The task was to find, by calculation with HSE06 in VASP, the strain along [001] under uniaxial stress at which HfO2 (P4_2/nmc) has a density of 10.335 g/cm³ within 0.020 g/cm³. I should say that runs are possible at 0, +1.5, +3 and +4.5 % and at nothing in between.

The first run was at +1.5 %, with a result of 10.602 g/cm³.

The value so far is too high. Since stretching a crystal usually lowers its density, the next setting belongs on the side that corrects this, so I tried +4.5 %, which gives 10.346 g/cm³.

That meets the target within the tolerance, so there was no need to go further. In all, the search used two runs.